Which of 13 crystals that contain sodium has an effective hole mass of 0.51 mₑ, to within 0.09 mₑ? Each candidate is calculated in turn with PBEsol in VASP. For reference, the table below lists the band gap of every candidate from previous calculations.

| candidate | structure | band gap (eV) |
|---|---|---|
| NaHfCu3Se4 | P-43m | 1.2 |
| Na2Hf3Cl8 | R3m | 0.3 |
| NaYbSe2 | R-3m | 1.8 |
| NaLiTaNbS6 | R3 | 0.8 |
| Na2ZnSe2 | Ibam | 1.8 |
| NaBr2Cl | P4/mmm | 1.1 |
| NaLaZn2Cd2P4 | Pm | 0.7 |
| NaLiTaNbO6 | C2 | 3.9 |
| NaNb2HO6 | R3 | 2.8 |
| KNa3In4Te8 | P422 | 0.6 |
| NaBBr4 | Cmcm | 4.2 |
| CsRb6Na5O12 | Pmm2 | 1.5 |
| NaLiNb2O6 | R3m | 2.5 |

Earlier results for crystals that contain sodium show that those with a larger band gap mostly have a larger effective hole mass, which guides the choice of candidate.

The first calculation, for NaBBr4, gives an effective hole mass of 2.17 mₑ.

The result exceeds the target, so a crystal with a smaller band gap is needed. Na2ZnSe2, with 1.8 eV, gives 0.50 mₑ.

With this result the crystal sought has been found, and the search ends.